## Which of the crystals that contain hafnium has the wanted mean nearest-neighbour distance

Of 13 crystals that contain hafnium, I want the one whose mean nearest-neighbour distance is 2.5331 Å, within 0.0400 Å. Calculations with LDA in SIESTA are done for one candidate at a time. For all candidates the mean atomic mass is known in advance:

| candidate | structure | mean atomic mass (u) |
|---|---|---|
| HfNi2 | cubic Laves | 99 |
| HfTiH4 | P4/mmm | 38 |
| HfMoS4 | P-6m2 | 67 |
| HfV3O8 | C2/m | 38 |
| HfSnSe2S2 | Cm | 87 |
| HfTaCN | P3m1 | 96 |
| ZrHf3 | Pmm2 | 157 |
| HfAl3 | I4/mmm | 65 |
| Zr3Hf2N5 | I4/mmm | 70 |
| HfTaC2 | P-4m2 | 96 |
| HfSi3Ge2N8 | Cm | 37 |
| HfTi3Si4 | Pm | 54 |
| HfZn4SiO8 | I-4 | 43 |

Among crystals that contain hafnium, the mean atomic mass and the mean nearest-neighbour distance have mostly risen together in earlier results: where the mean atomic mass is higher, the mean nearest-neighbour distance is usually larger. The search uses this as a guide.

Starting with HfSi3Ge2N8, the mean nearest-neighbour distance is 1.8631 Å. The result is below the target. I turn to a crystal with a higher mean atomic mass, HfTaC2 (96 u), which gives 2.0797 Å. Since the value is too low, a higher mean atomic mass is needed. ZrHf3 has 157 u and gives 3.0690 Å. Too high, so I pick HfNi2, whose mean atomic mass is lower at 99 u. Its result is 2.5238 Å. This is the crystal that was looked for, so the search ends here.